From a set of 11 crystals that contain vanadium, a crystal with a longitudinal speed of sound of 7.476 km/s is sought, with a tolerance of 0.100 km/s. The longitudinal speed of sound is computed for one candidate at a time using PBEsol in the unnamed code. The following table gives the volume per atom of each candidate, taken from previous calculations.

```json
[
  {"candidate": "TaVC2 (P4/mmm)", "volume per atom (Å³)": 10.00},
  {"candidate": "MgV2O4 (spinel)", "volume per atom (Å³)": 10.38},
  {"candidate": "NbVMn2O7 (Cm)", "volume per atom (Å³)": 12.96},
  {"candidate": "TaV2 (cubic Laves)", "volume per atom (Å³)": 14.60},
  {"candidate": "HfNbV2N4 (P-6m2)", "volume per atom (Å³)": 9.65},
  {"candidate": "VWN (R3m)", "volume per atom (Å³)": 11.10},
  {"candidate": "TaNbV2O10 (Pm)", "volume per atom (Å³)": 12.92},
  {"candidate": "Lu2VAsO8 (I-4m2)", "volume per atom (Å³)": 12.59},
  {"candidate": "NbVBC (P3m1)", "volume per atom (Å³)": 10.28},
  {"candidate": "V2AlN (P6_3/mmc)", "volume per atom (Å³)": 11.41},
  {"candidate": "V3Ga2WC2 (P3m1)", "volume per atom (Å³)": 11.96}
]
```

The selection of candidates is guided by earlier results for crystals that contain vanadium, in which a larger volume per atom mostly goes with a lower longitudinal speed of sound.

The first calculation is carried out for VWN and yields a longitudinal speed of sound of 6.015 km/s. The value lies below the target. The search therefore moves to HfNbV2N4, whose volume per atom of 9.65 Å³ is smaller, and obtains 7.815 km/s. A straight line through the last two results places the target at a volume per atom of about 9.92 Å³. Of the remaining candidates, TaVC2 comes closest, at 10.00 Å³, and gives 7.713 km/s. On a linear estimate from the last two results, the target corresponds to a volume per atom of about 10.81 Å³. The candidate nearest to this is MgV2O4, at 10.38 Å³, and the calculation gives 7.435 km/s. MgV2O4 meets the target with 7.435 km/s, after four runs.